The task: find the strain along [100] under uniaxial stress at which Mg3CdF8 (Cmmm) has a minimum direct gap of 5.24 eV, to within 0.01 eV. Each run is a PBEsol calculation in VASP 6.6.1. The choice is limited to 0, +1.5, +3 and +4.5 %, the only settings at which runs can be made.

Start with +4.5 %: the result is 5.00 eV. The first result, taken at an end of the range, was too low. That leaves settings on one side only, so we go on with +3 %, which yields 5.08 eV. From the last two runs, a linear estimate puts the target at about 0.0 %. At 0 %, the nearest available setting, the result is 5.24 eV. That is close enough to the target of 5.24 eV, and we are done after three runs.